The aim was to find the shear strain between [001] and [010] at which the mean nearest-neighbour distance of TiB (Pnma) reached 2.0603 Å, within 0.0009 Å. Calculations with MACE-MPA-0 in MACE were used to answer this. Runs were possible only at the following settings: 0, +1.12, +2.25 and +3.38 %.

Starting at 0 %, the calculated value was 2.0772 Å. A value that was too high came from the first run, which had used the setting at the end of the range. The search therefore continued with +2.25 % on the only side left, and this run gave 2.0667 Å. A linear estimate from the last two runs put the target at about +3.6 %, so the next run was made at the nearest available setting, +3.38 %. It gave 2.0601 Å. This value was accepted as within the tolerance, which ended the search.

For reference, the runs described above are listed below in the order in which they were made.

| strain (%) | mean nearest-neighbour distance (Å) |
|---|---|
| 0 | 2.0772 |
| 2.25 | 2.0667 |
| 3.38 | 2.0601 |